Adjusting strain along [100] under uniaxial stress to reach a target density in ZnSiO3 (Imm2)

For ZnSiO3 (Imm2), the strain along [100] under uniaxial stress is varied until the density comes to 5.27 g/cm³ within 0.01 g/cm³, with each run calculated by SevenNet-l3i5+D3(BJ) in SevenNet 0.13.0. For now, the runs are limited to the settings -1.2, 0, +1.2 and +2.4 %.

The search begins at 0 %, which gives 5.31 g/cm³. Our value at this stage is too high, and stretching a crystal usually lowers its density. The next setting is therefore +1.2 %, with a result of 5.27 g/cm³. With this result inside the tolerance, no further runs are needed.